### Protocol: setting the shortest interatomic distance of Si (Ia-3) through the pressure

The question here is which pressure gives Si (Ia-3) a shortest interatomic distance of 2.345 Å, to within 0.001 Å. Calculations with PBEsol, run in the unnamed plane-wave code, are used to answer it. We can perform runs at -2, -1, 0, 0.3, 0.7, 3 and 5 GPa, but at no other settings.

Run 1 is made at 0.3 GPa. It gives 2.339 Å. The value so far is too low. Since pressure usually brings the atoms closer together, the next run moves to -1 GPa, which gives 2.342 Å. The last two runs, joined by a straight line, point to roughly -2.30 GPa. The closest setting that can be used is -2 GPa, and it yields 2.345 Å. With this the target of 2.345 Å is met within the tolerance, and the search is complete.